Search among crystals of space group Pmn2_1 for a given volume per atom

Which of 9 crystals of space group Pmn2_1 has a volume per atom within 0.90 Å³ of 13.84 Å³? Candidates are calculated one by one with PBE in VASP.

For each candidate, the mean atomic mass is available in advance:

```
candidate  mean atomic mass (u)
Rb6KMnAs4                 75.54
Li3AsO4                   19.97
Li3SbO4                   25.82
PtRuSiGe                  99.22
Li3BiO4                   36.72
CoPdB2                    46.74
Li3PO4                    14.47
TaNbO5                    50.55
K6NaCrAs4                 50.77
```

In earlier results for crystals of space group Pmn2_1, the mean atomic mass and the volume per atom mostly rise together: a higher mean atomic mass comes with a larger volume per atom. This is used to select candidates.

The search starts with CoPdB2, which gives 9.21 Å³. Below target. Next is K6NaCrAs4, chosen for its higher mean atomic mass (50.77 u), with the result 32.00 Å³. The result is too high, so the next candidate has a lower mean atomic mass: TaNbO5, at 50.55 u. It gives 14.22 Å³. The result matches the target of 13.84 Å³ within the tolerance, so this crystal is the one sought.